# Finding the share of Ga replaced by Sc that gives AlGa3In2N6 (Cm) the wanted mean nearest-neighbour distance

We look for the share of Ga replaced by Sc at which AlGa3In2N6 (Cm) has a mean nearest-neighbour distance of 2.027 Å, within 0.007 Å, and run SevenNet-l3i5 calculations in SevenNet to find it. We pick the answer from 0, 33.3, 66.7 and 100 %, because those are the only settings we can run.

Our first run uses 100 % and returns 2.048 Å.

Our first run sits at an extreme setting, and its value comes out too high. Only settings on one side remain, so we try 33.3 % next, which gives 1.991 Å.

A straight line through the last two points meets the target at roughly 75 %. At 66.7 %, the nearest setting, we get 2.012 Å.

No setting reaches 2.027 Å within the tolerance. The target lies between the results for 66.7 % and 100 %, but neither comes close enough. The closest is 66.7 %, with 2.012 Å. A straight line between the two results reaches 2.027 Å at about 81 %.